There are 10 crystals that contain sulfur to choose from, and the target is a density of 4.89 g/cm³, within 0.10 g/cm³. Each candidate gets its own PBE+D3(BJ) calculation in GPAW. Already on hand for all candidates is the mean atomic mass, given below.

```
candidate         mean atomic mass (u)
ZrNbTeS3 (P3m1)                  67.98
SnS2 (I-42d)                     60.94
Nb2AsPS6 (Cm)                    48.41
GaAuS2 (P-6m2)                   82.70
W2Sn2Se5S3 (Pm)                  91.34
TiSnTeS3 (P3m1)                  65.06
VMo2Se3S3 (P3m1)                 63.99
PtSeS (P2_1/m)                  102.04
ZrSn3S8 (P-3m1)                  58.65
Zn2Al2S5 (P-3m1)                 38.34
```

Among crystals that contain sulfur, a higher mean atomic mass has mostly gone together with a higher density in earlier results, and that pattern guides the search.

A calculation for SnS2 opens the search and yields 3.84 g/cm³. To bring the value up, a crystal with a higher mean atomic mass is chosen: TiSnTeS3, at 65.06 u. It gives 4.83 g/cm³. This is the crystal the search was looking for, found after two runs.